We look for the biaxial strain in the (001) plane at which SnS (Pnma) has a minimum direct gap of 1.91 eV, within 0.01 eV. The runs use G0W0@r2SCAN in VASP 6.6.1. The structures used here are those relaxed with HSE06. Runs can be carried out at -3, -1.5, 0, +1.5 and +3 % and at no other setting.

First run: 0 %, result 1.82 eV. Too low. To find the direction, a second run follows at -1.5 %, with the result 1.75 eV. The linear estimate from the last two runs is about +1.9 %. The next run is at the nearest setting, +1.5 %, and gives 1.89 eV. Right direction, too short a step. The next run, at +3 %, gives 1.91 eV. The deviation from the target 1.91 eV is within the tolerance. The search ends here.

The table below collects every run described so far, in the sequence in which they were performed.

```
strain (%)	minimum direct gap (eV)
0	1.82
-1.5	1.75
1.5	1.89
3	1.91
```